We look for a crystal with an effective electron mass of 0.561 mₑ, allowing 0.030 mₑ. There are 13 candidates, all crystals of space group Pm that contain sulfur. The calculations use rVV10 in the unnamed plane-wave code, one candidate at a time.

Earlier calculations give the minimum direct gap of each candidate. The table lists them.

| candidate | minimum direct gap (eV) |
|---|---|
| Bi4Se3S3 | 1.064 |
| Mo4Te3Se4S | 0.786 |
| Ag2C2SN2O | 2.188 |
| Y2Bi2Te3S3 | 0.577 |
| Ge4TeSe2S | 0.735 |
| Al2Bi2Te3S3 | 0.606 |
| Na2C2SN2O | 3.807 |
| WMo3S12 | 0.980 |
| As3PS6 | 0.454 |
| Ge2Pb2TeSe2S | 0.495 |
| CdSn5S6 | 0.820 |
| Cu2C2SN2O | 2.267 |
| GeSnSeS | 0.883 |

We choose by minimum direct gap. For crystals of space group Pm that contain sulfur, a larger minimum direct gap has mostly gone with a larger effective electron mass. Al2Bi2Te3S3 is calculated first. Its effective electron mass is 0.222 mₑ. Below the target. The next candidate, Bi4Se3S3, has a larger minimum direct gap of 1.064 eV. It gives 0.569 mₑ. This crystal fits. The search stops here.